### Search over biaxial strain in the (0001) plane for a chosen mean nearest-neighbour distance of Ga3Pt2 (P-3m1)

The aim was to find the biaxial strain in the (0001) plane at which the mean nearest-neighbour distance of Ga3Pt2 (P-3m1) reached 2.5190 Å, within 0.0004 Å. This was determined by calculations with PBEsol in the unnamed code. The available settings were limited to -0.75, 0, +0.75 and +1.5 %, and no runs were made at other values.

The search began at 0 %, where the calculation gave 2.5241 Å. The result exceeded the target, but one run alone did not indicate the direction. A second run at +1.5 % gave 2.5187 Å. This lay within the tolerance, and no further settings were tried. Interpolated between the runs, 2.5190 Å itself would have been obtained at about +1.417 %.